# Dependence of the transverse strain of GaInO3 (P6_3/mmc) on strain along [0001] under uniaxial stress

Calculations with PET-OMat-S in UPET are used to identify the strain along [0001] under uniaxial stress that brings the transverse strain of GaInO3 (P6_3/mmc) to 0.3 %, within 0.1 %. Results can be obtained at -1.6, -0.8, +0.8 and +1.6 %, and at no other settings.

The search begins at +1.6 %, where the result is −0.5 %. It is known that a crystal that is stretched in one direction usually shrinks across it. As the value at this stage is too low, the search proceeds to −0.8 %, which gives 0.2 %. The result is therefore close enough to the target of 0.3 %, and the search ends after two runs.